**Point defects in crystals that contain tantalum: search for a crystal with the required defect formation energy**

Calculations with PBE in VASP 6.6.1 were run one candidate at a time to find which of 11 point defects in crystals that contain tantalum gives a defect formation energy of 4.269 eV within 0.100 eV.

The table below records the outward shift of the neighbours of each candidate, as obtained in earlier calculations.

```
candidate,crystal structure,defect,mean outward shift of neighbours (Å)
TaSnS2,P6_3/mmc,"S vacancy, cell of 31 atoms",-0.088
TiTaNi4,F-43m,"Ti vacancy, cell of 23 atoms",-0.050
HfTa2C3,P-3m1,"Ta vacancy, cell of 23 atoms",0.059
Hf3TaSi8,C222,"Si vacancy (next to 4 Hf, 9 Si and 1 Ta), cell of 23 atoms",-0.020
ZrTa4C5,C2/m,"Ta vacancy (site 1 of 2), cell of 29 atoms",0.064
Ta2NbSi6,C222,"Si-on-Ta antisite, cell of 36 atoms",0.002
TaNbC2,R-3m,"Nb vacancy, cell of 31 atoms",0.037
Li2TaNbO6,Amm2,"O vacancy (next to 1 Nb), cell of 29 atoms",0.654
TaNb2WC2,P3m1,"C vacancy (next to 3 Nb and 3 W), cell of 23 atoms",0.007
TaSi3SnC3,Pmm2,"Sn vacancy, cell of 31 atoms",-0.011
Ti2TaAl8Ru,Amm2,"Al-on-Ti antisite (site 1 of 2), cell of 36 atoms",-0.004
```

Previous results for point defects in crystals that contain tantalum had shown that a larger outward shift of the neighbours was mostly accompanied by a higher defect formation energy, and the next pick was based on this. Run one was done for the Sn vacancy in TaSi3SnC3 and gave 2.692 eV. With the result too low, the search moved to a larger outward shift of the neighbours: the Ta vacancy in ZrTa4C5 (0.064 Å), which gave 4.271 eV. This crystal satisfied the criterion, and the search was closed.